Searching among crystals that contain cadmium for a target Fermi velocity

The question here is which of 13 crystals that contain cadmium has a Fermi velocity of 9.566 ×10⁵ m/s, within 0.300 ×10⁵ m/s. The Fermi velocity is calculated for one candidate at a time with PBE in VASP. Values of the mean nearest-neighbour distance, known from earlier calculations, are collected below for all candidates.

```
candidate          mean nearest-neighbour distance (Å)
AlCdCoRu (P4mm)                                 2.5791
Cd2SbCl (R-3m)                                  2.9849
Mn2CdSb (P-6m2)                                 2.7505
Cd2PdPt (C2/m)                                  2.8377
CdGeAsP (R3m)                                   2.4893
LiCd (WC type)                                  2.9910
SrCdP (P-6m2)                                   2.8695
LiCd (Fd-3m)                                    2.9191
Cd2PCl (R-3m)                                   2.7695
ScCdAg2 (Heusler)                               2.9358
MnCdO2 (R3m)                                    2.0769
MgCd2Ag (Heusler)                               2.9708
Cd2AsCl (R-3m)                                  2.8415
```

Earlier results for crystals that contain cadmium show that those with a larger mean nearest-neighbour distance mostly have a higher Fermi velocity. This guides the choice among the candidates.

A first calculation for SrCdP yields 4.684 ×10⁵ m/s.

Since the value is too low, a crystal with a larger mean nearest-neighbour distance is chosen next. This is LiCd (WC type), with 2.9910 Å, and it gives 9.481 ×10⁵ m/s.

Since the result is close enough to the target of 9.566 ×10⁵ m/s, this is the crystal sought, found after two runs.